Calculations with PBE in VASP are used to establish the biaxial strain in the (001) plane that gives SiGe (Cm) a density of 3.63 g/cm³, to within 0.01 g/cm³. The available settings are restricted to 0, +1, +2 and +3 %.

At 0 %, a value of 3.81 g/cm³ is obtained. The current value being too high, the next setting is taken on the side indicated by the fact that stretching a crystal usually lowers its density. At +1 %, 3.75 g/cm³ is found. A linear estimate from the last two results places the target near +3.0 %. The closest setting available is +3 %, which yields 3.63 g/cm³. The tolerance is met, and no further runs are needed. In all, three runs were made.